For Cd3Cu3P4 (P-43m) I look for the share of Cd replaced by Mg that brings the formation energy to 0.1254 eV/atom, give or take 0.0200 eV/atom, using PBEsol in VASP 6.6.1. I can only run the calculations at 0, 33.3, 66.7 and 100 %.

The first setting I try is 100 %. Result: -0.2052 eV/atom. Result of the first run too low, and that run used the extreme setting at its end of the range. So I can only move one way. 33.3 % gives 0.0146 eV/atom.

That moved the right way but not far enough, so I go further, to 0 %. It gives 0.1198 eV/atom. The run at 0 % gives 0.1198 eV/atom, which meets the target. I stop here after three runs.

All runs described above are listed below in the order I made them.

\begin{tabular}{lr}
\hline
share replaced (\%) & formation energy (eV/atom) \\
\hline
100 & -0.2052 \\
33.3 & 0.0146 \\
0 & 0.1198 \\
\hline
\end{tabular}